Which strain along [001] under uniaxial stress gives BaSrMgReO6 (F-43m) a uniaxial stress of 2.1 GPa, within 0.2 GPa? Runs with PBE in VASP 6.6.1 settle it. The search is limited to -1.5, -0.75, +0.75 and +1.5 %, as runs at other settings are not possible.

At -0.75 % the result is -1.2 GPa.

The value so far is too low. Since more stretching needs more tensile stress, the next setting is +1.5 %. It gives 2.2 GPa.

That result is close enough to 2.1 GPa. The search stops after two runs.